### Screening of crystals of space group R-3m that contain cobalt for a target density of states near the Fermi level

The density of states near the Fermi level of 8 crystals of space group R-3m that contain cobalt is computed candidate by candidate at the PBEsol level in Quantum ESPRESSO 7.5 until a value of 0.50 states/eV per atom within 0.03 states/eV per atom is obtained. Prior to these calculations, all structures were relaxed with PBE. Known values of the mean atomic mass are given for all candidates in the following table.

| candidate | mean atomic mass (u) |
|---|---|
| Al4Co | 33.37 |
| CoPd | 82.68 |
| CoRh | 80.92 |
| Zr2Co3Os | 91.58 |
| Zr2FeCo3 | 69.18 |
| CoNiSi4 | 38.33 |
| FeCo2Ni | 58.10 |
| Co2NiIr | 92.19 |

Candidates are selected on the basis that, for crystals of space group R-3m that contain cobalt, earlier results mostly link a higher mean atomic mass with a higher density of states near the Fermi level.

Calculation of the first candidate, Co2NiIr, gives 1.36 states/eV per atom. Since this result is too high, a crystal with a lower mean atomic mass is selected next: FeCo2Ni, with 58.10 u, which gives 1.17 states/eV per atom. The value exceeds the target, so a candidate with a lower mean atomic mass is chosen. For Al4Co (33.37 u), 0.49 states/eV per atom is obtained. With this value, the target of 0.50 states/eV per atom is reached, and this crystal was taken as the answer after three runs.